For Cu2SeS (P3m1), the pressure is varied until the density comes to 6.0 g/cm³ within 0.1 g/cm³. Runs use SIESTA 5.4.2 with PBEsol. Calculations can be run at 0, 5, 10, 15 and 20 GPa and at no other settings.

Run 1 at 0 GPa: 5.5 g/cm³. The value is too low, and pressure raises the density. The next setting is therefore 10 GPa, with a result of 6.1 g/cm³. The tolerance is met, which completes the search after two runs.